## Adjustment of biaxial strain in the (010) plane to reach a target minimum direct gap in Ge2SeS (Pmn2_1)

The aim is to determine at which biaxial strain in the (010) plane the minimum direct gap of Ge2SeS (Pmn2_1) reaches 0.928 eV, within 0.009 eV. This is addressed with calculations at the LDA level in GPAW. Structural relaxation had been performed separately, with rev-vdW-DF2, before the values reported here were computed. Calculations are available only at -1.5, -1, -0.5 and 0 %.

The first run, at -1 %, gives 0.869 eV. The value is too low, and one run alone does not indicate the direction of change. A second run at -1.5 % is therefore made, giving 0.816 eV. On a linear estimate from the last two points, the target would be met at about -0.44 %. A run at -0.5 %, the nearest setting available, gives 0.929 eV. The run at -0.5 %, giving 0.929 eV, satisfies the target. The search is complete after three runs.